# Identification of a crystal with a given substitution energy among point defects in crystals that contain tungsten

One of 8 point defects in crystals that contain tungsten is to be identified whose substitution energy comes to 2.464 eV, within 0.100 eV. The candidates are calculated in turn with PBE+D3(BJ) in the unnamed code.

Values of the change in volume per atom are available for every candidate from prior calculations. They are given in the table.

| candidate | crystal structure | defect | change in volume (%) |
|---|---|---|---|
| WMoSeS3 | P3m1 | Re-doped, cell of 24 atoms | 0.0 |
| W2Se3S | P3m1 | Mo-doped, cell of 24 atoms | -0.1 |
| W2MoS6 | Cm | Nb-doped, cell of 36 atoms | -0.2 |
| W3MoS8 | Imm2 | Sb-doped, cell of 48 atoms | 1.9 |
| W2SeS3 | C2/m | Fe-doped, cell of 24 atoms | -0.4 |
| NbW3Te8 | Pm | Sn-doped, cell of 48 atoms | 1.3 |
| NbWSe2S2 | Cm | Sb-doped, cell of 36 atoms | 1.0 |
| TaWSe3S | P3m1 | Cl-doped, cell of 24 atoms | 0.4 |

Within point defects in crystals that contain tungsten, those with a larger change in volume per atom have in earlier results mostly shown a higher substitution energy. The next candidate is chosen with this in mind.

Mo-doped W2Se3S is calculated first and gives -0.286 eV. The result falls short of the target. The next candidate is therefore Sb-doped NbWSe2S2, whose change in volume per atom is larger at 1.0 %. Its result is 2.442 eV. This is the crystal that was looked for, and the search stops here.